# Strain normal to the plane of CrN (rock salt) as a function of biaxial strain in the (001) plane

Runs in Quantum ESPRESSO 7.5 with LDA are used to find the biaxial strain in the (001) plane at which the strain normal to the plane of CrN (rock salt) comes to −0.380 %, to within 0.080 %. No setting other than -2.4, -1.2, +1.2 and +2.4 % can be run.

The first run, at −2.4 %, gives 0.834 %. So far the result is too high. It is known that a crystal that is stretched in a plane usually gets thinner across it. The search therefore moves to −1.2 %, which gives 0.387 %. A straight line through the two latest points meets the target at roughly +0.9 %. Next is +1.2 %, the nearest available, giving −0.367 %. This lies close enough to the target of −0.380 %, and the search stops after three runs.